The question is this. At which pressure does the maximum zone-centre phonon frequency without LO shift of Sc2O3 (R-3c) reach 646.67 cm⁻¹, within 1.00 cm⁻¹? We answer it with calculations using PBEsol in VASP 6.6.1. Runs can only be made at 0, 2, 4 and 6 GPa.

Our first run is at 4 GPa. It yields 655.42 cm⁻¹. That is too high. One run does not show which way to go, so a second run follows at 6 GPa. It gives 663.75 cm⁻¹. Drawing a straight line through the last two results, we expect the target near 1.9 GPa. We run at 2 GPa, the closest setting available, and obtain 646.82 cm⁻¹. We are now within the tolerance, and the search is complete.